The question considered here is which isotropic strain gives SrTiO3 (cubic perovskite) a volume per atom of 11.81 Å³, to within 0.08 Å³. It is answered with PBE calculations carried out in the unnamed code. The set of settings at which calculations were possible is limited to -1.14, 0, +0.9 and +3.08 %.

The first calculation, at 0 %, gives 12.20 Å³.

Given that the present result is too high, and given that a stretched lattice has more volume per atom, the appropriate next setting is −1.14 %. It gives 11.79 Å³.

With this result inside the tolerance, the search is complete after two runs.

Interpolating between the calculated points, a value of exactly 11.81 Å³ would correspond to roughly −1.084 %.